Among 10 crystals of space group Pmm2, one is sought whose Debye temperature lies within 20.00 K of 376.30 K. Candidates are calculated one after the other, using PET-OMat-S in UPET.

Below is the mean nearest-neighbour distance for every candidate. These values were calculated earlier.

\begin{tabular}{lr}
\hline
candidate & mean nearest-neighbour distance (Å) \\
\hline
Al6Sb3As2P & 2.52 \\
Al6Sb3AsP2 & 2.50 \\
AlIn3SbAsP2 & 2.55 \\
In3Cu3AgSn & 2.67 \\
NbVCN & 2.16 \\
AlGaInAs3 & 2.53 \\
Mg2Cd2Te3S & 2.67 \\
TaNb3P4 & 2.55 \\
MgGaB2C2 & 1.87 \\
GaCu6Bi & 2.57 \\
\hline
\end{tabular}

Earlier results for crystals of space group Pmm2 show that a larger mean nearest-neighbour distance mostly goes with a lower Debye temperature. This guides the choice of candidates. AlIn3SbAsP2 is calculated first. It gives 270.04 K. This is too low. A crystal with a smaller mean nearest-neighbour distance is next: Al6Sb3AsP2, with 2.50 Å. It gives 347.60 K. Too low. NbVCN is chosen next for its smaller mean nearest-neighbour distance of 2.16 Å. The result is 787.86 K. Search closed without a match after three runs. The results so far and the search rule put the wanted mean nearest-neighbour distance between 2.16 Å and 2.50 Å. No untried candidate has a mean nearest-neighbour distance in that interval. The closest result was that of Al6Sb3AsP2, at 347.60 K.